This section describes how I searched 15 crystals of space group I4mm for a mean nearest-neighbour distance of 2.0383 Å (within 0.0300 Å), computing the mean nearest-neighbour distance for each candidate in turn with r2SCAN+rVV10 in the unnamed plane-wave code. The table below gives the known mean atomic mass for every candidate.

```
candidate	mean atomic mass (u)
ZrTiPb2O6	64.9
SrIrGe3	99.5
BaTi2PbO6	53.6
SrRhGe3	81.7
TaWMo	153.6
YSc7In4N12	43.0
BaTa2Al2Pb3O12	68.3
CdGePb2O4	82.9
ZnSn3O4	60.7
BaAl2Pb3Bi2O12	71.1
ZnCdPb2O4	82.0
CdCuPb2O4	81.8
BaNb2Al2Pb3O12	59.5
SrPdGe3	82.4
BaSrCa2Sb2O	80.7
```

To choose among the candidates, I relied on earlier results for crystals of space group I4mm: in these, the mean nearest-neighbour distance is mostly larger where the mean atomic mass is higher.

1. The mean nearest-neighbour distance of BaNb2Al2Pb3O12, the first candidate, is 2.0888 Å.
2. To bring the result down, I turned to BaTi2PbO6, which has a lower mean atomic mass of 53.6 u. Its result is 2.0387 Å.

This crystal is therefore the one I was looking for.